Finding the share of Ge replaced by Sn that gives SiGe3O8 (C2/m) the required lattice parameter c

The question is at which share of Ge replaced by Sn the lattice parameter c of SiGe3O8 (C2/m) reaches 4.463 Å, within 0.010 Å. We answer it with rigid-ion Morse calculations in LAMMPS. Keep in mind that the calculations are available at 0, 33.3, 66.7 and 100 % and at no other settings.

The first run, at 100 %, gives 4.658 Å. Starting from an extreme setting, the first result was too high. Settings on that side are exhausted by definition, so we move inward to 66.7 %. The result there is 4.580 Å. Right direction, not far enough. At 33.3 %, further along, we get 4.467 Å. This falls inside the tolerance, so no further runs are needed. In total the search took three runs.

The following table gives each run in turn, in the same order as they were made.

| share replaced (%) | c (Å) |
|---|---|
| 100 | 4.658 |
| 66.7 | 4.580 |
| 33.3 | 4.467 |